The task is to find the strain along [010] under uniaxial stress at which CdSnO3 (Pnma) has a band gap of 2.407 eV, within 0.004 eV. For this, calculations are made with HSE06@PBE in GPAW. The crystal structures used here had been relaxed beforehand with a different method, r2SCAN. For this question, the settings at which runs can be carried out are 0, +0.75, +1.5 and +2.25 %, and no others.

To begin with, a calculation is made at 0 %. It gives 2.486 eV. The search was started at an extreme setting, and the result came out too high. Only one direction is left open. With +1.5 %, the next run yields 2.434 eV. By a linear estimate through the last two points, about +2.28 % would be needed. The run is therefore made at +2.25 %, the nearest available setting, and gives 2.406 eV. The difference from the target, 2.407 eV, is now within the tolerance, so the search can be ended.